### Tuning the density of TiWO5 (Amm2) by biaxial strain in the (100) plane

This section describes a search for the biaxial strain in the (100) plane that brings the density of TiWO5 (Amm2) to 5.721 g/cm³, with a tolerance of 0.030 g/cm³. All runs use PBE in VASP 6.6.1. Runs are restricted to the settings -4.5, -3, -1.5 and 0 %.

The first run is made at 0 % and gives 5.564 g/cm³. So far the result is too low. It is known that stretching a crystal usually lowers its density. The search is therefore moved to -1.5 %, and 5.724 g/cm³ is obtained. The target is thereby met within the tolerance, so no further runs are made.